Calculations with PBEsol in VASP are used to find, among 14 films that contain copper, one whose work function is 5.1 eV within 0.1 eV. Candidates are taken one at a time.

The table below gives the mean nearest-neighbour distance of each candidate, taken from earlier calculations.

| candidate | crystal structure | film | mean nearest-neighbour distance (Å) |
|---|---|---|---|
| CuAgSn(001) | I4/mmm | 18.9 Å | 2.698 |
| NiCu2Ag(100) | I-4m2 | 7.4 Å | 2.506 |
| CuIr(11-20) | WC type | 8.0 Å | 2.525 |
| CrCuSe2(11-20) | R3m | 7.4 Å | 2.365 |
| Cu5Au2(100) | C2/m | 13.1 Å | 2.537 |
| MgCuSb(110) | half-Heusler | 8.7 Å | 2.606 |
| NiCu2Sn(100) | Pmmn | 4.3 Å | 2.511 |
| TaAlCuIr(110) | – | 8 Å, Ta at the surface | 2.558 |
| Ni3Cu2Pt(11-20) | – | 7 Å, Pt at the surface | 2.438 |
| NiCu3Ru(110) | I4mm | 3.6 Å | 2.391 |
| Al4Cu(010) | Immm | 7.7 Å | 2.652 |
| Cu2GeSe3(100) | Imm2 | 6.0 Å | 2.347 |
| CuBi2(101) | I4/mcm | 4.4 Å | 2.605 |
| AlCu(11-20) | R-3m | 5.5 Å | 2.473 |

Earlier results for films that contain copper show that those with a larger mean nearest-neighbour distance mostly have a smaller work function. This trend, which holds for films that contain copper, guides the choice of candidates.

The first calculation, for TaAlCuIr(110), yields 4.4 eV.

The value is too low. A crystal with a smaller mean nearest-neighbour distance is taken next, NiCu3Ru(110) (2.391 Å), and gives 4.8 eV.

This is too low, so the next candidate has a smaller mean nearest-neighbour distance: Cu2GeSe3(100), with 2.347 Å. It gives 5.2 eV.

Being within the tolerance, this crystal satisfies the search, and no further candidates are examined.